### The strain along [010] under uniaxial stress at which Si4Ge3Sn (Cm) reaches a given volume per atom

At what strain along [010] under uniaxial stress does the volume per atom of Si4Ge3Sn (Cm) come to 23.80 Å³, within 0.01 Å³? This is answered by calculations with GFN1-xTB, carried out in tblite. Within this data set, results can only be looked up at 0, +0.8, +1.6 and +2.4 %.

Starting at +1.6 %, the calculation gives 23.97 Å³. So far the value is too high. It is known that stretching a crystal usually gives it more volume. This points to +0.8 % as the next setting, and the run there gives 23.89 Å³. Following a straight line through the two most recent runs, the target would be met at roughly -0.10 %. At 0 %, the nearest setting, the result is 23.81 Å³. The result is within the tolerance, so the search stops here.